Finding the biaxial strain in the (0001) plane that gives ZrS2 (CdI2 type) the wanted minimum direct gap

At which biaxial strain in the (0001) plane does the minimum direct gap of ZrS2 (CdI2 type) come to 2.39 eV, within 0.01 eV? Calculations with HSE06@PBE in GPAW 26.7.0 answer this. Structures were not relaxed with the method used here but earlier, with PBE+D3(BJ). The settings that can be run are -2.25, -1.5, -0.75 and 0 %, and nothing in between.

We start at 0 % and obtain 2.57 eV. Since the starting setting was an extreme one and its result came out too high, the search can only move in one direction. Trying −0.75 % gives 2.53 eV. Since the last step did not go far enough, we continue to −2.25 % and get 2.39 eV. With this, the result is within the tolerance and we stop after three runs.